This section searches 10 crystals of space group P3m1 for one with a longitudinal speed of sound of 4.958 km/s within 0.070 km/s. Each candidate's longitudinal speed of sound is calculated in turn with PBEsol, using GPAW 26.7.0.

Each candidate's mean atomic mass is known beforehand and is given in the table below.

```
candidate   mean atomic mass (u)
MgHg2Te2S                 118.79
MgZnCdS3                   49.71
LaLuO3                     72.38
Mg2HgTe2Se                 97.23
AlInSbAs                   84.62
SrAlSiH                    35.92
AlIn2Sb3                  103.65
MgZn2BeTe4                 84.31
In3SbP2                    88.03
MgZnCd2Te4                103.11
```

Previous results show a tendency, within crystals of space group P3m1, for a higher mean atomic mass to go with a lower longitudinal speed of sound. This informs the order in which candidates are examined.

The first candidate is LaLuO3, whose longitudinal speed of sound comes out at 4.582 km/s. Since the result is below the target, MgZnCdS3 is chosen next for its lower mean atomic mass of 49.71 u. Its result is 4.984 km/s. This meets the target of 4.958 km/s to within tolerance, and the search among the crystals ends.